## A screen of crystals that contain gold for a chosen mean nearest-neighbour distance

Calculations with r2SCAN in the unnamed plane-wave code, performed for one candidate at a time, were used to find which of 11 crystals that contain gold has a mean nearest-neighbour distance of 2.579 Å, within 0.020 Å.

For every candidate, the mean atomic mass is available beforehand, as listed below.

\begin{tabular}{lrr}
\hline
candidate & structure & mean atomic mass (u) \\
\hline
Al4CuAu & Cmme & 61.4 \\
CoAuSn & I4/mmm & 124.9 \\
AgAuSn & I4/mmm & 141.2 \\
Ag5AuSn2 & Pm & 121.7 \\
Ag2AuSb & P-3m1 & 133.6 \\
AgAuRe2O8 & I-4 & 67.1 \\
Zn2AgAu & Heusler & 108.9 \\
Co3Au3Sn2 & R-3m & 125.6 \\
InAgAuSb & P3m1 & 135.4 \\
Al8Ag3Au4Pt & P1 & 95.2 \\
In2CuAuS4 & I-4 & 77.3 \\
\hline
\end{tabular}

Guided by earlier results for crystals that contain gold, candidates were chosen on the basis that a higher mean atomic mass mostly goes with a larger mean nearest-neighbour distance among them.

With InAgAuSb as the first candidate, the mean nearest-neighbour distance is 2.812 Å.

Being too high, the value calls for a lower mean atomic mass. For Zn2AgAu, with 108.9 u, the result is 2.720 Å.

Assuming a linear relation between the last two points, the target corresponds to a mean atomic mass of roughly 68.3 u. Among the candidates left, AgAuRe2O8 is closest at 67.1 u, and it yields 1.864 Å.

Following the linear estimate of about 102.0 u for the mean atomic mass, the next candidate was Al8Ag3Au4Pt (95.2 u), which yields 2.590 Å.

Accordingly, this is the crystal being sought, found after four runs.